Screening films that contain phosphorus for a chosen work function

Let us find, among 10 films that contain phosphorus, one whose work function is 4.4 eV within 0.1 eV. We calculate the candidates one by one with PBEsol in VASP.

Earlier calculations give the mean nearest-neighbour distance for each candidate, as listed here.

```
candidate     crystal structure                    film  mean nearest-neighbour distance (Å)
RuP2(100)                  Pnnm                   7.7 Å                                2.239
TaP(110)                 I4_1md                   5.9 Å                                2.454
MoP2(010)                Cmc2_1                  16.7 Å                                2.265
Nb2AsP(010)                Imm2                   6.8 Å                                2.494
CoWP(001)                  Pnma                  13.4 Å                                2.240
CoP(100)                   Pnma                   7.5 Å                                2.179
Li2AgP(0001)           P6_3/mmc                  15.2 Å                                2.498
Ga3Bi2P(110)                  –  13 Å, P at the surface                                2.564
Ru2AsP(100)              Pmn2_1                   6.4 Å                                2.315
SnP3(10-11)                R-3m                  10.9 Å                                2.326
```

Earlier results for films that contain phosphorus show that those with a larger mean nearest-neighbour distance mostly have a smaller work function. We use this to guide the choice.

Starting with RuP2(100), we get 5.0 eV. That's above the target. Next is SnP3(10-11), whose mean nearest-neighbour distance is larger at 2.326 Å, and it gives 4.4 eV. That matches the target of 4.4 eV, so the search ends with this crystal.